The search is for a crystal among 10 crystals that contain barium whose band gap is 2.532 eV, within 0.070 eV. Candidates are calculated one at a time with AK13 in VASP 6.6.1. Relaxation of the crystal structures had been done with r2SCAN before the present calculations.

The mean atomic mass of each candidate is already known and is listed below.

```
candidate,mean atomic mass (u)
BaSnO3 (R-3),61
BaSnO3 (cubic perovskite),61
BaSb (P-6m2),130
BaTiO3 (P4mm),47
BaAs (P-6m2),106
BaP (P-6m2),84
Ba2Ag2O3 (C2/m),77
BaBi (P-6m2),173
Ba2Cu2O3 (C2/m),64
Ba2CuAgO3 (Cm),71
```

For crystals that contain barium, previous results indicate that the band gap is mostly smaller where the mean atomic mass is higher. The search uses this to select candidates.

BaSnO3 (R-3) is taken first, with a result of 4.148 eV.

To bring the value down, a crystal with a higher mean atomic mass is needed. BaSb, with 130 u, gives 1.043 eV.

The last two results, joined by a straight line, point to a mean atomic mass of about 97 u. The next candidate is BaAs, whose mean atomic mass of 106 u comes closest, and it gives 1.158 eV.

To raise the value, a crystal with a lower mean atomic mass is needed. Ba2Cu2O3, with 64 u, gives 2.805 eV.

A straight line through the last two results suggests a mean atomic mass near 71 u. Ba2CuAgO3, at 71 u, is the nearest remaining candidate and yields 2.491 eV.

The value matches 2.532 eV within the tolerance, so this is the crystal sought.